Looking through crystals of space group Immm that contain silicon for a suitable shear modulus

There are 13 crystals of space group Immm that contain silicon to choose from, and the one wanted has a shear modulus of 19.6 GPa, to within 4.0 GPa. Its shear modulus is found by calculations with SevenNet-l3i5 in SevenNet, done for one candidate after another. The following table shows the formation energy of the candidates, which is known from earlier calculations.

```json
[
  {"candidate": "WMo3Si8", "formation energy (eV/atom)": -0.476},
  {"candidate": "SiGeSn2O8", "formation energy (eV/atom)": -1.782},
  {"candidate": "HfSi3O8", "formation energy (eV/atom)": -2.685},
  {"candidate": "Hf2SiGeO8", "formation energy (eV/atom)": -2.718},
  {"candidate": "ZrHf2Si4SnO16", "formation energy (eV/atom)": -2.651},
  {"candidate": "SiGe2SnO8", "formation energy (eV/atom)": -1.790},
  {"candidate": "Si3SnO8", "formation energy (eV/atom)": -2.243},
  {"candidate": "ZrCo2Si6", "formation energy (eV/atom)": -0.467},
  {"candidate": "Si3GeO8", "formation energy (eV/atom)": -2.345},
  {"candidate": "NiPt2Si6", "formation energy (eV/atom)": -0.431},
  {"candidate": "ZrSi2SnO8", "formation energy (eV/atom)": -2.377},
  {"candidate": "HfSiSn2O8", "formation energy (eV/atom)": -2.250},
  {"candidate": "CoPt2Si6", "formation energy (eV/atom)": -0.475}
]
```

For crystals of space group Immm that contain silicon, previous calculations suggest that a higher formation energy usually goes together with a smaller value of the shear modulus. The search made use of this trend.

Starting with HfSiSn2O8, the shear modulus comes out as 88.9 GPa. Since the result is above the target, a crystal with a higher formation energy is chosen next. This is CoPt2Si6, whose formation energy is -0.475 eV/atom, and it gives 24.7 GPa. This is too high, so the next candidate has a higher formation energy: NiPt2Si6, with -0.431 eV/atom. It gives 18.8 GPa. The result is within the tolerance, which means this crystal is the answer, found after three runs.